# Data for ZnNiCu2 (P4/mmm): volume per atom against strain along [001] under uniaxial stress

Calculations with PET-OMAD-S in UPET 0.3.1 were used to determine the strain along [001] under uniaxial stress at which the volume per atom of ZnNiCu2 (P4/mmm) reaches 11.332 Å³, within 0.008 Å³. No settings other than -3, -1.5, 0, +1.5 and +3 % were considered in the calculations.

At +3 %, the first run yields 11.503 Å³.

The next run used +1.5 %, which gave 11.449 Å³. This setting was chosen on the side indicated by physics, since stretching a crystal usually gives it more volume and the preceding value was too high.

A linear estimate through the last two results gives about -1.7 %. The closest available setting, -1.5 %, is used next and yields 11.365 Å³.

By a linear estimate from the last two runs, the target lies at about -2.7 %. The run is made at the nearest available setting, -3 %, and gives 11.334 Å³.

The target 11.332 Å³ is thereby reached within the tolerance, and no further runs were made.